Using PET-OMat-S in UPET, we calculate the formation energy of 12 crystals that contain niobium one at a time until one lies within 0.0400 eV/atom of −0.6647 eV/atom.

Previous calculations provide the mean nearest-neighbour distance of each candidate. The table lists them.

```
candidate,mean nearest-neighbour distance (Å)
Ti3Nb2Cu5 (P3m1),2.66
NbBiSe4 (Cmmm),2.64
NbNi3 (Pmmn),2.53
Ta2Nb4C3 (P-3m1),2.20
Na3LiScNbN4 (Pm),2.19
TiNbVSi6 (P2),2.53
NbAlRhMo (P4mm),2.70
Ti3Ta2NbC6 (C2/m),2.19
TiNbVN3 (P-6m2),2.14
TaNbAsP (Pmn2_1),2.56
Nb2Co2CuAg (Pmna),2.52
TaNbW2Si8 (Cmm2),2.65
```

Among crystals that contain niobium, a larger mean nearest-neighbour distance has mostly gone with a higher formation energy in earlier results. The search uses this to choose candidates. The search begins with Nb2Co2CuAg, which gives 0.1950 eV/atom. The value is too high. TiNbVN3, with a smaller mean nearest-neighbour distance of 2.14 Å, comes next and gives −1.2605 eV/atom. We need a higher value and therefore a larger mean nearest-neighbour distance. The next candidate, Ta2Nb4C3 (2.20 Å), yields −0.5506 eV/atom. This is too high, so the next candidate has a smaller mean nearest-neighbour distance: Na3LiScNbN4, with 2.19 Å. It gives −0.6568 eV/atom. The result matches the target of −0.6647 eV/atom, so this is the crystal sought. The search ends after four runs.